Screening crystals that contain zinc by effective hole mass

Goal: an effective hole mass of 1.1 mₑ, within 0.1 mₑ, among 10 crystals that contain zinc. Method: PBE+U in VASP, applied to one candidate after another.

The band gap of every candidate is known from earlier calculations. Here they are.

```
candidate           band gap (eV)
ZnPbSeS (P3m1)                0.9
ZnGeN2 (R-3m)                 0.8
ZnPbS2 (P3m1)                 1.0
Zn2SeS (P3m1)                 1.7
Zn2TeSe (P3m1)                0.6
Zn2TeS (R3m)                  0.5
MgZnO2 (P-6m2)                1.8
Li6ZnS4 (P6_3mc)              3.2
ZnTe (zinc blende)            1.3
Zn2SiSnO6 (R3)                2.5
```

Earlier results for crystals that contain zinc show a trend. Those with a larger band gap mostly have a larger effective hole mass. We use this to guide the choice.

First candidate: Zn2TeS, with an effective hole mass of 0.2 mₑ. The last result is too low. So the next candidate has a larger band gap: MgZnO2, at 1.8 eV. It gives 1.1 mₑ. This crystal is the one sought. The search took two runs.